# Control of the biaxial strain in the (010) plane to set the mean nearest-neighbour distance of RbNa5S6 (Amm2)

Objective: the biaxial strain in the (010) plane at which RbNa5S6 (Amm2) has a mean nearest-neighbour distance of 2.5123 Å, to within 0.0010 Å. Method: PET-OMat-S+D3(BJ) as implemented in UPET. Calculations are available only at the following settings: -1.5, 0, +1.5 and +3 %.

An initial run at 0 % gives 2.5061 Å.

The result so far is too low. Given that stretching a crystal usually moves its atoms apart, +3 % is chosen next and yields 2.5179 Å.

A straight line through the last two runs reaches the target at about +1.6 %. The nearest available setting, +1.5 %, gives 2.5126 Å.

The target of 2.5123 Å is thus reached within tolerance after three runs.

All runs described above are listed below in the order performed.

<table>
<tr><th>strain (%)</th><th>mean nearest-neighbour distance (Å)</th></tr>
<tr><td>0</td><td>2.5061</td></tr>
<tr><td>3</td><td>2.5179</td></tr>
<tr><td>1.5</td><td>2.5126</td></tr>
</table>